**How to find the biaxial strain in the (0001) plane that gives Ga2InBi2Sb (P3m1) a wanted volume per atom**

At which biaxial strain in the (0001) plane does the volume per atom of Ga2InBi2Sb (P3m1) reach 33.284 Å³, within 0.050 Å³? We answer this with calculations using PET-OMAD-S in UPET. Runs are available at -0.75, 0, +0.75 and +1.5 % and at no other settings.

To begin, we try 0 %. The result is 32.635 Å³. The result is too low, and stretching a crystal usually gives it more volume. Following that, we choose +1.5 % for the next run and obtain 33.307 Å³.

We are now close enough to the target of 33.284 Å³, and the search is complete after two runs. Exactly 33.284 Å³ would come at roughly +1.449 %, as interpolation between the runs shows.